A search among crystals that contain oxygen for a given band gap

The search covers 11 crystals that contain oxygen, with a band gap of 1.484 eV, within 0.100 eV, as the aim. One candidate at a time is calculated with PBE in SIESTA 5.4.2.

Earlier calculations supply the formation energy of the candidates, which the table below collects.

\begin{tabular}{lr}
\hline
candidate & formation energy (eV/atom) \\
\hline
BaHfTiSnO6 (F-43m) & -2.84 \\
YAlO3 (Pnma) & -3.38 \\
WMoO6 (P4/mmm) & -1.99 \\
Y3ReO8 (Cmcm) & -2.90 \\
NaLaRu2O6 (P4/mmm) & -1.82 \\
NaO (P-62m) & -1.21 \\
Sc2TiO5 (Cmc2\_1) & -3.47 \\
ZrTi3O8 (Cmmm) & -3.25 \\
CaLiLaHf3O9 (P3m1) & -3.25 \\
SrHfO3 (P4/mbm) & -3.55 \\
LaBiO3 (R3c) & -2.32 \\
\hline
\end{tabular}

The choice is guided by earlier results for crystals that contain oxygen, in which the band gap is mostly smaller where the formation energy is higher. Starting with CaLiLaHf3O9, the result is 3.364 eV. Too high. Moving to a higher formation energy, the next candidate is LaBiO3 (−2.32 eV/atom), which gives 2.908 eV. Since the result is too high, NaLaRu2O6 is taken next, with its higher formation energy of −1.82 eV/atom. It gives 0.000 eV. A linear estimate from the last two results places the target near a formation energy of −2.08 eV/atom. The closest remaining candidate is WMoO6 (−1.99 eV/atom), which gives 0.000 eV. No untried candidate has a formation energy between −2.32 eV/atom and −1.99 eV/atom, the interval indicated by the results and by the rule guiding the search. The search therefore stops, with the 2.908 eV of LaBiO3 as the nearest result.